**Picking a crystal by its bulk modulus among crystals that contain calcium**

We search 15 crystals that contain calcium for a bulk modulus of 74.4 GPa, within 6.0 GPa, calculating one candidate after another with PBE in CP2K.

The table shows the volume per atom of every candidate, taken from earlier calculations.

| candidate | structure | volume per atom (Å³) |
|---|---|---|
| CaNbO3 | cubic perovskite | 13.05 |
| SrCaH4 | P4/mmm | 15.26 |
| Ca3SnO | Pm-3m | 22.98 |
| CaLiGaAs2 | P3m1 | 22.00 |
| Ca3BiN | Pm-3m | 23.84 |
| CaMgHfGe2 | Cmmm | 21.36 |
| CaWO4 | I4_1/amd | 15.55 |
| CaS | rock salt | 23.55 |
| SrCaH4 | P4/nmm | 15.25 |
| Ca6GeSnO2 | Fm-3m | 22.26 |
| CaY | CsCl type | 35.94 |
| CaZrO3 | cubic perovskite | 14.15 |
| CaAs2O6 | P-31m | 12.19 |
| SrCaTi2O6 | Fm-3m | 12.05 |
| CaIn | CsCl type | 29.09 |

The choice follows a trend seen for crystals that contain calcium. Earlier results show that a larger volume per atom mostly comes with a lower bulk modulus.

We start with CaAs2O6: 108.9 GPa. Too high, which points to a larger volume per atom. CaWO4, at 15.55 Å³, gives 71.3 GPa. That matches the target 74.4 GPa within the tolerance, so this is the crystal we wanted.